Finding the share of P replaced by As at which TaP (I4_1md) reaches a target lattice parameter b

Sought: the share of P replaced by As that brings the lattice parameter b of TaP (I4_1md) to 4.750 Å, within 0.009 Å. Each run uses PET-OMAD-S in UPET 0.3.1. Only the settings 0, 25, 50, 75 and 100 % are available for calculation, and no values in between can be run.

The first run, at 25 %, gives 4.725 Å. Since the result is too low and a single run says nothing about direction, 50 % is tried next. The result is 4.769 Å. The search ends without a match. The target of 4.750 Å lies between the results for 25 % and 50 %, which are adjacent settings, yet both miss the tolerance. Of the two, 50 % comes closest with 4.769 Å. Linear interpolation puts the target near 39 %.